### Finding the biaxial strain in the (001) plane that gives MnC2O6 (P2_1/c) a chosen in-plane stress

Here the biaxial strain in the (001) plane serves as the setting to be tuned. The goal is an in-plane stress of -0.440 GPa for MnC2O6 (P2_1/c), within 0.040 GPa, as calculated with PBE+D3(BJ) in VASP. Only the settings -2.4, -1.2, +1.2 and +2.4 % are accessible in the calculations.

Starting at -1.2 %, the calculation returns -0.198 GPa.

It is known that more stretching needs more tensile stress. With the current value too high, this fixes the side on which the next setting lies. The run at -2.4 % gave -0.422 GPa.

With this result, the target of -0.440 GPa is met within the tolerance. The search is complete.